### Working out the biaxial strain in the (0001) plane needed for a given volume per atom in K4ZnP2 (R-3m)

We wanted to find the biaxial strain in the (0001) plane at which K4ZnP2 (R-3m) had a volume per atom of 33.5 Å³, give or take 0.1 Å³. For that we ran PBEsol in the unnamed plane-wave code. Only the settings -0.5, 0, +0.5 and +1 % are admissible for the calculations.

We started at -0.5 % and got 33.0 Å³. Since stretching a crystal usually gives it more volume, and our value was too low, we went to +0.5 % next. It came out at 33.5 Å³. That landed within the tolerance, which ended the search.